Among 10 crystals that contain lanthanum, I look for one whose Young's modulus is 189.77 GPa within 5.00 GPa. Each candidate gets its own PBE calculation in the unnamed plane-wave code.

The table gives the formation energy of each candidate, taken from earlier calculations.

```
candidate    structure  formation energy (eV/atom)
NaLaZr2O6       P4/mmm                      −3.135
LaHf2CuO6       P4/mmm                      −2.778
LaZr2CuO6       P4/mmm                      −2.731
La2YAl3O9        P-3m1                      −3.229
BaLaCu2O6       P4/mmm                      −1.654
La4Se3N2          Pnnm                      −1.835
LaTi2CuO6       P4/mmm                      −2.627
KLaSn2O6        P4/mmm                      −2.081
LaGaB2O6            R3                      −2.536
LaAs       zinc blende                      −1.081
```

Earlier results for crystals that contain lanthanum show that those with a higher formation energy mostly have a smaller value of Young's modulus. I use this to choose the next candidate.

I start with LaAs, which gives 11.58 GPa.

The result is below the target. Next is LaTi2CuO6, with a lower formation energy of −2.627 eV/atom, which gives 173.37 GPa.

Drawing a straight line through the last two points, I expect the target near a formation energy of −2.784 eV/atom. I take LaHf2CuO6, at −2.778 eV/atom the nearest one left, and get 145.75 GPa.

The result for LaHf2CuO6 moved away from the target, against the rule of thumb, so the formation energy is not all that counts. I continue the search. Since the result is below the target, we look for a lower formation energy. NaLaZr2O6, at −3.135 eV/atom, gives 194.08 GPa.

The result lies within the tolerance, so this crystal is the one sought.